In this example, the question is at which number of layers the mean nearest-neighbour distance of SnSeS (P3m1) reaches 2.6355 Å, within 0.0004 Å. To answer it, we run calculations with LDA in SIESTA 5.4.2. For this question, the allowed settings are 1, 2, 3 and 4 layers. A run at any other setting is not possible.

To begin, a run at 4 layers yields 2.6367 Å. At this point the search has one direction open: the first run used an end setting and its value was too high. So 3 layers is next, and it gives 2.6357 Å. That is within the tolerance of the target, so the search is finished.